Which of 10 crystals that contain zinc has a band gap of 0.48 eV, within 0.06 eV? The band gap is calculated for one candidate at a time, with rSCAN in VASP 6.6.1. The geometries were taken from an earlier relaxation with r2SCAN. For all candidates, the mean atomic mass is known beforehand. The values are listed below.

| candidate | structure | mean atomic mass (u) |
|---|---|---|
| Zn5HgTe6 | Pm | 107.76 |
| Zn5Se2S3 | Cm | 58.10 |
| NaZnSb | P4/nmm | 70.04 |
| HfZnCu2S4 | I-42m | 62.40 |
| ZnCdPb10Te12 | C2/m | 157.54 |
| ZnCdGe4O10 | Amm2 | 39.27 |
| ZnCd4HgTe6 | Pm | 123.43 |
| CaZn3O4 | Amm2 | 37.53 |
| ZnPbTeS | R3m | 108.06 |
| ZnSnP2 | I-42d | 61.51 |

The choice was guided by earlier results for crystals that contain zinc, in which the band gap is mostly smaller where the mean atomic mass is higher. For the first candidate, ZnCdGe4O10, a value of 2.05 eV is found. Since the value is too high, a candidate with a higher mean atomic mass is chosen. ZnPbTeS (108.06 u) gives 1.04 eV. A straight line through the last two results puts the target at a mean atomic mass of about 146.20 u. Of the remaining candidates, ZnCdPb10Te12 comes closest with 157.54 u, and it gives 0.45 eV. The target 0.48 eV is thereby met, so this crystal was taken as the one looked for.